### Locating a crystal with a given elastic constant C11 among crystals of space group I-4

The task is to find, among 11 crystals of space group I-4, one with an elastic constant C11 of 78 GPa within 7 GPa. Candidates are calculated one after another using GFN1-xTB in tblite. For each candidate the volume per atom is known from earlier work, and the values are shown below.

```
candidate  volume per atom (Å³)
Si5SnN8                  10.915
Si4PbC5                  12.148
TiSi5N8                  10.400
Al4As2PN                 18.625
ZrSi5N8                  11.024
HfSi5N8                  11.034
TiSi4GeN8                10.662
Si4GePbN8                11.649
Al4GaAsP4                21.603
In5AsP4                  26.857
In4As2PN                 24.193
```

Previous work on crystals of space group I-4 shows that a larger volume per atom mostly comes with a lower elastic constant C11, which gives us a sensible order in which to try the candidates.

We start with HfSi5N8. Its elastic constant C11 is calculated to be 253 GPa.

Too high. A larger volume per atom should help, so Al4GaAsP4 is next, with a volume per atom of 21.603 Å³. It gives 110 GPa.

From a straight line through the two most recent results, we need a volume per atom of about 23.968 Å³. In4As2PN, with 24.193 Å³, is the closest of the remaining candidates and gives 80 GPa.

In4As2PN gives 80 GPa, which meets the target of 78 GPa. That completes the search after three runs.